Biaxial strain in the (001) plane that gives TiAl6Mo (P4/mmm) the wanted mean nearest-neighbour distance

Calculations with PET-OMAD-S in UPET 0.3.1 are used to find a suitable biaxial strain in the (001) plane for TiAl6Mo (P4/mmm). The target is a mean nearest-neighbour distance of 2.608 Å. The tolerance is 0.005 Å. Only the settings -3.6, -2.4, -1.2 and 0 % are available for runs.

The search starts at 0 %. The result is 2.672 Å. The value so far is too high. Since stretching a crystal usually moves its atoms apart, the next setting is taken from the side this points to. That setting is -2.4 %. It gives 2.608 Å. This meets the tolerance. The workflow ends the search.